At which share of Li replaced by Na does the band gap of Li2O (antifluorite) come to 5.33 eV, within 0.06 eV? Calculations with mBJ, carried out in VASP, are used to answer this. The crystal structures had been relaxed with PBEsol before these calculations. Calculations can be carried out only at the following settings: 0, 25, 62.5, 87.5 and 100 %.

Starting at 0 %, the calculation gives 7.51 eV. The first run, at the extreme setting, gave a value that was too high, which leaves only one direction open. The run at 62.5 % comes next and yields 5.46 eV. The direction was correct but the step was insufficient. At 100 %, further along, the result is 5.11 eV. A linear estimate from the last two results places the target at about 76 %. The closest setting available, 87.5 %, gives 5.18 eV. The search ends without a setting that reaches 5.33 eV within the tolerance. Between the neighbouring settings 62.5 % and 87.5 % the target is crossed, but neither result is close enough. Of the two, 62.5 % comes closest with 5.46 eV. Interpolating linearly gives about 74 %.